## Tuning of the mean nearest-neighbour distance of GeTe (R3m) by biaxial strain in the (0001) plane

At which biaxial strain in the (0001) plane does the mean nearest-neighbour distance of GeTe (R3m) come to 2.832 Å, within 0.003 Å? This is answered by rSCAN calculations carried out in VASP. Calculations can be carried out only at -2, -1, 0, +1 and +2 %.

The first run, at 0 %, gives 2.816 Å. It is known that stretching a crystal usually moves its atoms apart. With the current value too low, +1 % was therefore chosen next, and 2.831 Å was obtained. This is within the tolerance, and the search ends.